### Screening films that contain hafnium for a given density of states near the Fermi level

Using VASP with r2SCAN, we calculate the density of states near the Fermi level of one candidate at a time until one of the 11 films that contain hafnium comes within 0.010 states/eV per atom of 0.226 states/eV per atom. Before starting, it helps to look at what is already known. The mean nearest-neighbour distance of each candidate has been calculated before and is given below.

| candidate | crystal structure | film | mean nearest-neighbour distance (Å) |
|---|---|---|---|
| Hf2NbC3(001) | I4/mmm | 6.8 Å | 2.23 |
| HfReSi(10-10) | P-62m | 6.0 Å | 2.55 |
| HfTiCrN3(010) | Imm2 | 8.6 Å | 2.09 |
| HfNiGe2(100) | Pmn2_1 | 3.9 Å | 2.40 |
| Hf2TiC3(10-10) | P-3m1 | 11.1 Å | 2.14 |
| HfTa2Ge6(001) | C222 | 13.7 Å | 2.67 |
| HfSi(100) | Pnma | 17.1 Å | 2.56 |
| Hf2CN(11-20) | R-3m | 6.4 Å | 2.13 |
| Hf2Al3(100) | Fdd2 | 9.5 Å | 2.71 |
| Zr2Hf3N5(010) | Immm | 9.0 Å | 2.18 |
| HfCu2P2(0001) | P-3m1 | 12.1 Å | 2.33 |

For films that contain hafnium, earlier results give a useful rule: the mean nearest-neighbour distance and the density of states near the Fermi level mostly rise together, so a larger mean nearest-neighbour distance points to a higher density of states near the Fermi level. We let this guide the search.

1. For Hf2TiC3(10-10), our first candidate, the calculation gives 0.404 states/eV per atom.
2. That is too high, so we turn to a crystal with a smaller mean nearest-neighbour distance: HfTiCrN3(010), with 2.09 Å. It gives 0.225 states/eV per atom.

This crystal meets the target of 0.226 states/eV per atom within the tolerance, so it is the one we were looking for. The search took two runs.